## Search among arsenic-doped crystals that contain phosphorus for a target gap between filled and empty levels

This search looked among 14 arsenic-doped crystals that contain phosphorus for one with a gap between filled and empty levels of 1.5 eV, within 0.2 eV. Candidates were calculated one after another using PBE in VASP 6.6.1.

The table below lists the change in volume per atom of the candidates, taken from earlier calculations.

```json
[
  {"candidate": "NbP", "crystal structure": "I4_1md", "defect": "As-doped, −2% biaxial strain in the (001) plane, cell of 36 atoms", "change in volume (%)": 0.369},
  {"candidate": "CdSnSbP", "crystal structure": "R3m", "defect": "As-doped, cell of 28 atoms", "change in volume (%)": 0.727},
  {"candidate": "TlSbPF", "crystal structure": "R3m", "defect": "As-doped, cell of 28 atoms", "change in volume (%)": -0.724},
  {"candidate": "Li3PO4", "crystal structure": "Pmn2_1", "defect": "As-doped, cell of 32 atoms", "change in volume (%)": 2.282},
  {"candidate": "AlGa2B2P5", "crystal structure": "R3m", "defect": "As-doped, cell of 30 atoms", "change in volume (%)": 0.970},
  {"candidate": "LiPSe2", "crystal structure": "Cc", "defect": "As-doped, +2.4% biaxial strain in the (100) plane, cell of 32 atoms", "change in volume (%)": 0.259},
  {"candidate": "SnP2O7", "crystal structure": "P-1", "defect": "As-doped, cell of 40 atoms", "change in volume (%)": 2.611},
  {"candidate": "BP", "crystal structure": "I-4m2", "defect": "As-doped, +1.6% biaxial strain in the (001) plane, cell of 32 atoms", "change in volume (%)": 0.518},
  {"candidate": "Mg3P2", "crystal structure": "Ia-3", "defect": "As-doped, cell of 40 atoms", "change in volume (%)": 0.618},
  {"candidate": "In4SbP3", "crystal structure": "P-43m", "defect": "As-doped, cell of 32 atoms", "change in volume (%)": 0.746},
  {"candidate": "AlIn2P3", "crystal structure": "P3m1", "defect": "As-doped, cell of 24 atoms", "change in volume (%)": 0.938},
  {"candidate": "ScPO4", "crystal structure": "I4_1/amd", "defect": "As-doped, cell of 36 atoms", "change in volume (%)": 1.978},
  {"candidate": "GaPO4", "crystal structure": "I-4", "defect": "As-doped, cell of 30 atoms", "change in volume (%)": 1.738},
  {"candidate": "Ba3Zn3P2TeO14", "crystal structure": "P321", "defect": "As-doped, cell of 46 atoms", "change in volume (%)": 1.258}
]
```

Earlier results for arsenic-doped crystals that contain phosphorus showed that those with a larger change in volume per atom mostly had a larger gap between filled and empty levels. This guided the choice of candidates. The search began with As-doped ScPO4, whose gap between filled and empty levels came out as 4.0 eV. Since the value was too high, As-doped Mg3P2 was calculated next, as its change in volume per atom of 0.618 % was smaller. The result was 1.5 eV. This was the crystal that had been looked for, and the search ended after two runs.